This section searches 8 crystals of space group I4_1/a for an electronic permittivity of 5.382, within 0.050. Calculations are done individually with VASP 6.6.1, using PBEsol. Values of band gap for each candidate, from earlier calculations, are listed below.

| candidate | band gap (eV) |
|---|---|
| ZrGeO4 | 3.913 |
| ZrSiO4 | 4.290 |
| Li4HN | 1.920 |
| WPbO4 | 3.066 |
| Li4AsH | 0.876 |
| LuVO4 | 2.502 |
| LiIO4 | 1.550 |
| CaSeO4 | 3.389 |

In earlier results for crystals of space group I4_1/a, band gap and electronic permittivity mostly change in opposite directions. Candidates are chosen accordingly. For Li4AsH, the first candidate, the calculated electronic permittivity is 7.465. Since the value is above the target, WPbO4 is chosen next for its larger band gap of 3.066 eV. It yields 5.117. A linear estimate from the last two results gives a band gap of roughly 2.819 eV. The closest remaining candidate is LuVO4 (2.502 eV), with a result of 5.359. This is the required crystal. The search is complete after three runs.